Calculations with PBEsol in Quantum ESPRESSO were used to establish the pressure at which Li2TaNbO6 (Amm2) attained a lattice parameter b of 6.3186 Å, with a tolerance of 0.0200 Å. The grid of settings comprised 0, 5, 10 and 20 GPa only.

The initial setting was 20 GPa, giving 6.1943 Å. Because pressure usually shortens the lattice parameters, and the result up to that point was too low, 5 GPa was chosen next. It gave 6.4206 Å.

A straight line through the last two runs reached the target at about 11.8 GPa. The nearest available setting was 10 GPa, which gave 6.3229 Å. This lay close enough to the target of 6.3186 Å, and the search stopped after three runs.